### Share of Zn replaced by Cd needed to reach a target density in HgZnTe2 (Cm)

We look for the share of Zn replaced by Cd at which the density of HgZnTe2 (Cm) equals 6.828 g/cm³, allowing a tolerance of 0.007 g/cm³. The answer comes from calculations with r2SCAN in GPAW 26.7.0. The runs were limited to 0, 33.3, 66.7 and 100 %, and any answer has to be chosen from among these settings.

The first run, at 66.7 %, gives 6.737 g/cm³. Too low so far. A second point is needed to see the direction, and the run at 0 % gives 6.829 g/cm³. This is close enough to 6.828 g/cm³ to stop, after two runs in total.